### Searching among crystals of three elements for a chosen minimum direct gap

To find which of 15 crystals of three elements reaches a minimum direct gap of 2.8 eV within 0.1 eV, candidates are calculated in turn with MS2 in VASP. For each candidate, the formation energy has been computed before. The following table lists these values.

| candidate | structure | formation energy (eV/atom) |
|---|---|---|
| GeSnO4 | Cmmm | -1.83 |
| ScInN2 | Pmmn | -0.92 |
| MgZrO3 | P4mm | -2.95 |
| LaScO3 | R-3c | -3.72 |
| GaInN2 | R3m | -0.17 |
| InAlN2 | R3m | -0.63 |
| YGaN2 | R3m | -0.85 |
| LaAlO3 | cubic perovskite | -3.55 |
| CsYS2 | R-3m | -2.02 |
| TaSbO5 | P2/m | -2.18 |
| YScO3 | P3m1 | -3.66 |
| KNbO3 | Amm2 | -2.55 |
| MgHgSe2 | P-4m2 | -0.76 |
| LaYO3 | R-3c | -3.63 |
| Al2AsP | R3m | -0.67 |

Previous work on crystals of three elements indicates that a higher formation energy usually accompanies a smaller minimum direct gap. This relation helps decide which candidate to try next. The first calculation, for TaSbO5, yields a minimum direct gap of 2.0 eV. The value is below the target. The next candidate therefore has a lower formation energy: MgZrO3, at -2.95 eV/atom, gives 3.0 eV. A straight line through the last two results puts the target at a formation energy of about -2.80 eV/atom. Of the crystals left, KNbO3 comes nearest (-2.55 eV/atom), and it gives 2.8 eV. The result falls within the tolerance, so this crystal is the one sought, found after three runs.